# Screening crystals that contain germanium by minimum direct gap

Which of 15 crystals that contain germanium has a minimum direct gap of 2.90 eV, within 0.20 eV? I calculate the minimum direct gap with r2SCAN+rVV10 in the unnamed plane-wave code, one candidate at a time. I already have the mean atomic mass for every candidate, as listed here.

| candidate | mean atomic mass (u) |
|---|---|
| MgGe2SnO5 (P3m1) | 40.9 |
| ScGe2SbSe5 (P3m1) | 78.5 |
| Si3GeO8 (P3m1) | 23.7 |
| HfTi2GeO8 (Pmm2) | 39.6 |
| HfGeSn2O8 (Pm) | 51.4 |
| GeBi2Se4 (R3m) | 115.2 |
| HfGe2SnO6 (P4/mmm) | 53.8 |
| Cd4SiGeSn2O12 (R-3) | 49.0 |
| Ge2SeS (Pmn2_1) | 64.1 |
| ZrHfGe2O8 (Pmmm) | 45.2 |
| Ge3SnTe2Se2 (Pm) | 93.7 |
| TiGeO3 (cubic perovskite) | 33.7 |
| MgGeO3 (R-3) | 29.0 |
| HfTa2GeO8 (Pmm2) | 61.8 |
| GeSb2S4 (R3m) | 63.5 |

My choice was guided by earlier results for crystals that contain germanium. In these, a higher mean atomic mass mostly comes with a smaller minimum direct gap.

For GeSb2S4, the first candidate, I get 0.24 eV. The result is too low. I move to a lower mean atomic mass and try MgGeO3 (29.0 u), which gives 5.02 eV. A straight line through the last two results puts the target at a mean atomic mass of about 44.3 u. Of the remaining candidates, ZrHfGe2O8 comes nearest (45.2 u), and it gives 1.87 eV. Drawing a straight line through the last two results, I expect the target at a mean atomic mass of about 39.9 u. HfTi2GeO8, with 39.6 u, is nearest and gives 2.81 eV. With this result, the search is complete. This is the crystal I was after.